The question here is which pressure brings the Drude plasma energy of TiAl (P4/mmm) to 5.19 eV, with a tolerance of 0.01 eV. The runs were done with r2SCAN in the unnamed plane-wave code. We can run the calculations at 0, 2, 4, 6 and 8 GPa, and at no other settings.

Our first run is at 2 GPa. It yields 5.04 eV. The result lies too low. A single run shows no direction, so we add one at 0 GPa, giving 4.98 eV. That moved away from the target. We go to the other side instead, to 6 GPa, and get 5.14 eV. From the last two runs, a linear estimate places the target at about 7.9 GPa. At 8 GPa, the nearest available setting, we obtain 5.19 eV. This result is close enough to 5.19 eV, so we stop here.